## In search of the right pressure: the shortest interatomic distance of ZnGeAs2 (chalcopyrite)

My question here is simple: what pressure brings the shortest interatomic distance of ZnGeAs2 (chalcopyrite) to 2.235 Å, give or take 0.010 Å? To find out, I ran PBEsol calculations in the unnamed plane-wave code. I could only run the calculations at 0, 0.9, 2.1, 4.5, 15, 22.5 and 30 GPa, so the answer has to come from those settings.

I began with 0 GPa, which gives 2.436 Å. So far the value was too high. It is well established that pressure usually brings the atoms closer together, so the next setting to try was 4.5 GPa, and it gave 2.386 Å. The linear estimate from the last two runs is about 18.09 GPa. The nearest setting I can use is 15 GPa, which gives 2.306 Å. A straight line through the last two runs reaches the target at about 24.32 GPa. The nearest setting available is 22.5 GPa, and it gives 2.265 Å. Drawing a straight line through the last two results, I expect the target near 27.99 GPa. I ran the closest available setting, 30 GPa, and got 2.231 Å. That result lies within the tolerance, so five runs were all it took.